The target is a formation energy of -0.5703 eV/atom, with a tolerance of 0.0500 eV/atom. There are 15 crystals that contain cadmium to choose from. We calculate them one at a time, with PBEsol in SIESTA 5.4.2. The next table shows one known value per candidate. It is the mean nearest-neighbour distance, taken from earlier calculations.

| candidate | structure | mean nearest-neighbour distance (Å) |
|---|---|---|
| Mg2ZnCd2Hg3Te8 | Cm | 2.7633 |
| Cd2SeSO6 | Pm | 1.7969 |
| SrCdPb2S6 | I-42m | 2.5764 |
| MgZn3Cd2O6 | P31m | 1.9991 |
| CdSnTeSe | P3m1 | 2.7947 |
| ZnCdSe2 | P3m1 | 2.5183 |
| Mg2CdSe2S | Imm2 | 2.5143 |
| Mg3ZnCd2O6 | P1 | 2.0030 |
| CdHg4Se5 | I-4m2 | 2.6745 |
| CdPbTeSe | P3m1 | 2.7666 |
| CdSn2Te3 | P-3m1 | 3.0871 |
| ZnCdSn4O6 | Cm | 2.1500 |
| Cd3Bi2 | Pn-3m | 2.9589 |
| ZnCdNiO3 | Imm2 | 1.9922 |
| Li6CdBr8 | Fm-3m | 2.7422 |

Earlier work on crystals that contain cadmium gives us a hint. If the mean nearest-neighbour distance is larger, the formation energy is mostly higher as well. We follow this hint when choosing.

The search starts at Mg2ZnCd2Hg3Te8. There the formation energy is -0.3645 eV/atom. The result is above what we want. We turn to SrCdPb2S6, which has a smaller mean nearest-neighbour distance of 2.5764 Å. Its calculation gives -0.5108 eV/atom. A linear estimate from the last two results places the target near a mean nearest-neighbour distance of 2.5004 Å. The closest remaining candidate is Mg2CdSe2S, at 2.5143 Å, giving -1.0589 eV/atom. The target is higher than this. We move to a crystal with a larger mean nearest-neighbour distance. That is ZnCdSe2, at 2.5183 Å. The result is -0.5497 eV/atom. Here we have found the crystal we were looking for. No more candidates need checking.